### Density across crystals of space group I-42m: search for a target value

Among 9 crystals of space group I-42m, we look for one whose density equals 5.6 g/cm³, within 0.1 g/cm³, calculating one candidate after another with Stillinger-Weber in LAMMPS.

The mean atomic mass of each candidate is already known and appears in the table below.

| candidate | mean atomic mass (u) |
|---|---|
| Zn4TeSeS2 | 66.5 |
| Hg4TeS3 | 128.3 |
| ZnCdHg2Te4 | 136.2 |
| Hg4Te3Se | 158.0 |
| Hg4Te3S | 152.2 |
| Zn4TeSe2S | 72.4 |
| Cd4TeSeS2 | 90.0 |
| Cd4Te3Se | 113.9 |
| Zn2SeS | 60.4 |

For crystals of space group I-42m, earlier results indicate that the mean atomic mass and the density mostly rise together. The search therefore picks candidates by their mean atomic mass.

First, we calculate Hg4Te3S and obtain 8.1 g/cm³. Since the value is too high, the next choice is Cd4TeSeS2, with a lower mean atomic mass of 90.0 u. The calculation returns 5.4 g/cm³. Since the value is too low, the next choice is Cd4Te3Se, with a higher mean atomic mass of 113.9 u. The calculation returns 5.9 g/cm³. After three runs, the search stops without a crystal that meets the target of 5.6 g/cm³. The trend in the results and the guiding rule point to mean atomic mass between 90.0 u and 113.9 u. No remaining candidate lies in that interval. Cd4TeSeS2 comes closest, with 5.4 g/cm³.